### Screening crystals of space group R3m that contain sulfur for a given minimum direct gap

Among 12 crystals of space group R3m that contain sulfur, I looked for one with a minimum direct gap of 1.17 eV (within 0.06 eV), calculating candidates one by one with LAK in VASP. The geometries used here come from an earlier relaxation with PBE+D3(BJ).

For guidance, the table gives the known mean atomic mass of every candidate.

| candidate | mean atomic mass (u) |
|---|---|
| Sb3AsTe5S | 111.03 |
| BiSb3Te5S | 124.43 |
| Sb2TeSeS | 96.43 |
| InS | 73.44 |
| Ga2In2Se3S | 79.76 |
| MoSeS | 68.99 |
| BiSb3S6 | 76.66 |
| ZrSeS | 67.42 |
| BiSbS3 | 85.38 |
| WSeS | 98.29 |
| TiSeS | 52.97 |
| WMoS4 | 68.01 |

The choice of the next candidate is guided by earlier results for crystals of space group R3m that contain sulfur, in which a higher mean atomic mass mostly coincided with a smaller minimum direct gap. Starting with WMoS4, the result is 1.70 eV. The value is too high. Moving to a higher mean atomic mass, the next candidate was BiSbS3, with 85.38 u, and it gave 0.87 eV. A linear estimate from the last two results points to a mean atomic mass near 79.10 u. The closest remaining candidate is Ga2In2Se3S, at 79.76 u, which gives 1.12 eV. That matches the target of 1.17 eV, so this crystal is the one looked for.